### Search among crystals of space group I4/mmm that contain tin for a target density

The density of 9 crystals of space group I4/mmm that contain tin is calculated one by one with PBE in the unnamed code until one comes to 8.8 g/cm³ within 0.2 g/cm³.

The candidates and their mean atomic masses, known in advance:

```
candidate  mean atomic mass (u)
SrSn2O3                      62
Si2Sn                        58
Ge2SnSe3                     83
Sn                          119
NbSnSe4                      88
Si2Sn5                       93
CaSn2Se3                     86
Nb3Sn                        99
Ru2Sn                       107
```

Among crystals of space group I4/mmm that contain tin, a higher mean atomic mass has mostly gone with a higher density in earlier results. The choice of the next candidate relies on this, within crystals of space group I4/mmm that contain tin only.

1. The search begins with Ge2SnSe3, whose density comes out at 5.6 g/cm³.
2. The next candidate, Ru2Sn, has a higher mean atomic mass of 107 u and gives 11.0 g/cm³.
3. By linear estimate from the last two results, the target lies near a mean atomic mass of 97 u. The closest remaining candidate, Nb3Sn at 99 u, gives 8.7 g/cm³.

The value lies within the tolerance, so this crystal is the answer to the search.